At which biaxial strain in the (0001) plane does the density of TaN (P-62m) come to 14.63 g/cm³, within 0.03 g/cm³? This question is answered here with PBEsol calculations in GPAW. Only the settings -3, -2, -1 and 0 % were available for the runs.

At 0 %, the first calculation gives 14.40 g/cm³. Physics gives a clear hint here: stretching a crystal usually lowers its density. With the value too low, the next setting to try was −2 %, and it produced 14.83 g/cm³. According to a straight line through the last two points, the target lies at about −1.1 %. The nearest setting that can be used is −1 %, which gives 14.62 g/cm³. This meets the target of 14.63 g/cm³ within the tolerance, which brought the search to an end.